Sought is the one among 12 crystals that contain zinc whose minimum direct gap equals 1.78 eV within 0.20 eV. Each candidate is calculated in turn with HSEsol using VASP 6.6.1. Geometries come from an earlier relaxation with PBEsol.

Known values of mean atomic mass for all candidates:

| candidate | structure | mean atomic mass (u) |
|---|---|---|
| ZnCdTeSe | P3m1 | 96.1 |
| Zn3SeS2 | P3m1 | 56.5 |
| MgZn3O4 | R3m | 35.6 |
| MgZn2Pb3Te6 | P3m1 | 128.5 |
| MgZn2SeS2 | P3m1 | 49.7 |
| ZnO | zinc blende | 40.7 |
| Zn2Al3GaO8 | R-3m | 29.2 |
| TiZnCu2S4 | I-42m | 46.1 |
| Mg3ZnO4 | R-3m | 25.3 |
| Zn2TeS | P-4m2 | 72.6 |
| Mg3ZnO4 | Pm-3m | 25.3 |
| ZnCdO2 | P3m1 | 52.4 |

For crystals that contain zinc, earlier results point to a trend: a higher mean atomic mass mostly comes with a smaller minimum direct gap. The choice of candidates follows it.

For MgZn3O4, the first candidate, the result is 2.68 eV. The next candidate, MgZn2SeS2, has a higher mean atomic mass (49.7 u), as the last result was too high. It gives 2.84 eV. For MgZn2SeS2, the value moved the wrong way despite the mean atomic mass, which shows that the mean atomic mass does not decide everything. The search continues from here. For Zn2TeS, chosen for its higher mean atomic mass of 72.6 u after a result that was too high, the calculation gives 1.80 eV. That is close enough to 1.78 eV, so the search stops after three runs.